# Finding the biaxial strain in the (001) plane that sets the in-plane stress of ZrHf3O8 (P-4m2)

The target is an in-plane stress of 12.735 GPa for ZrHf3O8 (P-4m2), with a tolerance of 1.000 GPa. The biaxial strain in the (001) plane is varied, and each setting is calculated with PBE in GPAW 26.7.0. Only the values -2.4, -1.2, +1.2 and +2.4 % can be sampled in the calculations.

The search begins at -1.2 %, which gives -7.020 GPa. The value so far is too low. We know that more stretching needs more tensile stress. The next run therefore used +2.4 %. It gave 12.367 GPa. This is within the tolerance of the target. The search ends here.